### A crystal with a set elastic constant C44, sought among crystals that contain cobalt

The 11 candidates are crystals that contain cobalt, and the aim is an elastic constant C44 of 87.03 GPa within 3.00 GPa. Calculations use MACE-MPA-0 in MACE 0.3.16, one candidate per run.

Earlier calculations give the following values of volume per atom for the candidates.

```
candidate           volume per atom (Å³)
LiCo2Sn (Heusler)                 13.232
Zr6InCoSb (P-62m)                 21.347
AlCoCu2 (P4/mmm)                  12.124
Ti2MnCo (P4/mmm)                  12.999
InCoSn2 (P-6m2)                   22.360
InCo4AuSe8 (F-43m)                20.086
CoNi3Ag4 (R3m)                    14.567
CoPt2Si6 (P-3m1)                  15.238
Co2RhRu (R-3m)                    12.754
NbAlCoRh (P4mm)                   13.997
Co7Ag2Sn3 (P3m1)                  14.612
```

Earlier results for crystals that contain cobalt show that those with a larger volume per atom mostly have a lower elastic constant C44. This was used to guide the choice.

1. Co2RhRu is calculated first. Its elastic constant C44 comes out as 113.07 GPa.
2. The value lies above the target. A larger volume per atom is therefore sought, and CoPt2Si6, at 15.238 Å³, gives 2.68 GPa.
3. A straight line through the last two points meets the target at a volume per atom of about 13.340 Å³. LiCo2Sn is taken as nearest, at 13.232 Å³, and gives 85.29 GPa.

The crystal sought has been found.